To identify a crystal with a surface energy of 0.679 J/m² (tolerance 0.030 J/m²) among 8 films that contain strontium, candidates were calculated sequentially with PBE in SIESTA. Values of mean nearest-neighbour distance for each candidate, from earlier calculations, are listed below.

| candidate | crystal structure | film | mean nearest-neighbour distance (Å) |
|---|---|---|---|
| SrCl2(110) | fluorite | 12.2 Å | 2.990 |
| SrNi2Ge2(101) | I4/mmm | 11.5 Å | 2.492 |
| SrNi2As2(101) | I4/mmm | 7.7 Å | 2.490 |
| Ba4Sr(100) | I4/m | 10.8 Å | 4.091 |
| SrCaPBr(110) | P4/mmm | 12.3 Å | 2.964 |
| Sr2HfO4(010) | Pbam | 15.5 Å | 2.204 |
| Sr2AuC(001) | Cmcm | 12.5 Å | 2.745 |
| Sr2ZrHfO6(001) | P2_1/c | 11.7 Å | 2.124 |

Among films that contain strontium, a larger mean nearest-neighbour distance has mostly been found together with a lower surface energy in earlier results. This trend is used to select candidates.

1. For Sr2HfO4(010), the first candidate, the calculated surface energy is 1.203 J/m².
2. The result exceeds the target. The next candidate has a larger mean nearest-neighbour distance: SrCl2(110) (2.990 Å), which gives 0.314 J/m².
3. A linear estimate from the last two results gives a mean nearest-neighbour distance of roughly 2.667 Å. The closest remaining candidate is Sr2AuC(001) (2.745 Å), with a result of 0.631 J/m².
4. The linear estimate is a mean nearest-neighbour distance of about 2.708 Å. Among the candidates not yet calculated, SrNi2Ge2(101) is closest with 2.492 Å. It gives 1.136 J/m².

The search ends without a match. Based on the results so far and the selection rule, the wanted crystal should have a mean nearest-neighbour distance between 2.492 Å and 2.745 Å, but none of the remaining candidates falls in that range. The closest result was that of Sr2AuC(001), at 0.631 J/m².